# Identification of a crystal with a target density among crystals that contain vanadium

For a set of 13 crystals that contain vanadium, a candidate with a density of 4.03 g/cm³, within 0.20 g/cm³, was sought. The calculations were performed with Quantum ESPRESSO 7.5 and PBE, one candidate at a time.

The following table gives the known mean atomic mass for each candidate.

```
candidate                mean atomic mass (u)
Nb2VSi5Ge (I4mm)                           50
Nb3VP4 (Pmm2)                              57
Ti8VAlC3N3 (P3m1)                          34
VAlN (P4/nmm)                              31
BaSrV2O6 (P-6m2)                           42
La2VFeO6 (P4/mmm)                          48
VMoN2 (P3m1)                               44
TiNbVN3 (P-6m2)                            39
K3ScV2O8 (P-3m1)                           28
VIrO3 (R3c)                                58
TiV2W3N6 (Imm2)                            65
BaSrVSnO6 (P3m1)                           49
KVF3 (cubic perovskite)                    29
```

Candidates were selected with the help of earlier results for crystals that contain vanadium, which show that a higher mean atomic mass mostly coincides with a higher density. For VMoN2, the first candidate, the density was calculated as 7.73 g/cm³. The value being above the target, the next candidate was K3ScV2O8, which has a lower mean atomic mass (28 u). It gave 2.94 g/cm³. Fitting a straight line to the last two results pointed to a mean atomic mass of about 32 u. Next was VAlN, with 31 u, the nearest available. Result: 4.45 g/cm³. A straight line through the last two results put the target at a mean atomic mass of about 30 u. Of the candidates left, KVF3 came nearest, at 29 u, and gave 3.35 g/cm³. The search did not yield the wanted crystal. According to the rule followed and the results collected, its mean atomic mass should lie between 29 u and 31 u. No candidate that remains untried has a mean atomic mass in this interval. The closest result was obtained for VAlN, for which 4.45 g/cm³ was computed.